We want to find the share of Ga replaced by In at which GaSb (zinc blende) has an entropy at 298 K of 41.8 J/(K·mol of atoms), to within 0.2 J/(K·mol of atoms). The calculations are done with PET-OMAD-S in UPET 0.3.1. The runs can only be carried out at the following settings: 0, 25, 50, 75 and 100 %.

At 0 %, the first calculation gives 39.3 J/(K·mol of atoms).

Because the opening run was made at an extreme setting and already gave a value that is too low, the search can only move in one direction. We continue with 50 %, which yields 41.8 J/(K·mol of atoms). The target is reached within the tolerance after two runs, and the search is complete.